At what strain along [11-20] under uniaxial stress does the transverse strain of BN (R3m) come to −0.10 %, within a tolerance of 0.02 %? Calculations with rev-vdW-DF2 in VASP 6.6.1 are used to find out. Calculations for this entry are available only at -2, -1, +1 and +2 %.

Starting at +2 %, the calculation gives −0.23 %. Given that a crystal that is stretched in one direction usually shrinks across it, a result that is too low calls for a move toward −1 %. The run there gives 0.10 %. A linear estimate from the last two results puts the target near +0.8 %, so the next run is at +1 %, the closest setting available, and gives −0.11 %. This result lies within the tolerance, and the search ends.